The goal is a crystal with a density of 11.0 g/cm³, within 0.3 g/cm³, from a pool of 12 crystals of space group I4/mmm. Calculations with PBE, run in VASP 6.6.1, check the candidates one by one.

The mean atomic masses of all candidates are known from the start:

```
candidate	mean atomic mass (u)
TiH2	16.63
Co2Te	81.82
Hf2NbO2	96.38
YRh4Ru2	100.38
Y3AlN4	43.72
Bi	208.98
TlSn2	147.27
Ga3InP4	55.99
HfO3	56.62
Al4Cu	34.29
K3Sc	40.56
Bi2O	144.65
```

Earlier results for crystals of space group I4/mmm show that those with a higher mean atomic mass mostly have a higher density. This guides the choice of the next candidate.

For Y3AlN4, the first candidate, the result is 5.4 g/cm³. The result lies below the target. We move to a crystal with a higher mean atomic mass, Bi2O (144.65 u), and get 9.6 g/cm³. The value falls short, which calls for a higher mean atomic mass. Next comes TlSn2, with 147.27 u, and it yields 8.4 g/cm³. The value for TlSn2 moves the wrong way, showing that more than mean atomic mass matters. The search carries on. Since the result is too low, the search turns to Bi, whose mean atomic mass is higher at 208.98 u. Its result is 10.9 g/cm³. That matches the target of 11.0 g/cm³ within the tolerance, so the search ends with this crystal.